**Tuning the density of NaHO (Cmcm) through the pressure**

The question for NaHO (Cmcm) is this: at which pressure does its density come to 2.167 g/cm³, within 0.020 g/cm³? Calculations with SevenNet-0 in SevenNet will tell us. In answering this, we are restricted to the settings at which a run can be made, namely 0, 1.5, 3 and 6 GPa.

The search opens with a run at 0 GPa, which gives 1.966 g/cm³. We know that pressure raises the density. With the current value too low, this points us toward 3 GPa, and the run there gives 2.174 g/cm³. The result therefore lies close enough to the target of 2.167 g/cm³, and we stop after two runs. By interpolation between the runs, we can place the exact value of 2.167 g/cm³ at roughly 2.90 GPa.